On the biaxial strain in the (001) plane required for a given mean nearest-neighbour distance of Si5GeN8 (Pm)

This problem asks for the biaxial strain in the (001) plane that brings the mean nearest-neighbour distance of Si5GeN8 (Pm) to 1.748 Å, within 0.001 Å. Each run is a PET-OMAD-S calculation in UPET. Runs are possible at -1.5, -0.75, 0, +0.75 and +1.5 %, and at no intermediate or other setting.

The search begins at 0 %, where the result is 1.742 Å.

The result so far is too low, and since stretching a crystal usually moves its atoms apart, the setting +0.75 % is the appropriate next step. It gives 1.746 Å.

Since the last step went the right way but fell short, the next run is at +1.5 %. It yields 1.748 Å.

The result agrees with the target of 1.748 Å within the tolerance, so the search is complete after three runs.